Searching among crystals of four elements for a crystal with a target maximum zone-centre phonon frequency without LO shift

The maximum zone-centre phonon frequency without LO shift is to be calculated with PET-OMat-S in UPET, one crystal at a time, until one of 10 crystals of four elements is found with a value of 227.20 cm⁻¹, within 20.00 cm⁻¹.

For every candidate, the mean atomic mass is known in advance:

| candidate | structure | mean atomic mass (u) |
|---|---|---|
| Y2In3BP6 | Cm | 60 |
| Cd3CoAgAu3 | P4mm | 137 |
| ZrSi4GeN8 | Pm | 28 |
| CoNi2IrSi8 | P4mm | 49 |
| HfTi3WC5 | R3m | 57 |
| TaNb3As2P2 | Pmm2 | 84 |
| TiAl5WMo | P4/mmm | 58 |
| CaZn3Cd2O6 | P3m1 | 46 |
| Al4CoPtRu2 | P4/mmm | 71 |
| Al4Co2RhRu | Pmm2 | 54 |

For crystals of four elements, earlier results suggest that the mean atomic mass and the maximum zone-centre phonon frequency without LO shift mostly move in opposite directions. Candidates with a higher mean atomic mass are therefore expected to have a lower maximum zone-centre phonon frequency without LO shift.

1. We start with CaZn3Cd2O6. Its maximum zone-centre phonon frequency without LO shift comes out as 558.88 cm⁻¹.
2. The value is too high, so the search turns to a higher mean atomic mass: TaNb3As2P2, at 84 u, gives 362.53 cm⁻¹.
3. The value is too high. We move to a higher mean atomic mass and take Cd3CoAgAu3 (137 u), which gives 156.77 cm⁻¹.

The search ends here without a match. From the results so far and the rule that guided the search, the wanted crystal should have a mean atomic mass between 84 u and 137 u, but none of the untried candidates falls in that range. The closest result was that of Cd3CoAgAu3, with 156.77 cm⁻¹.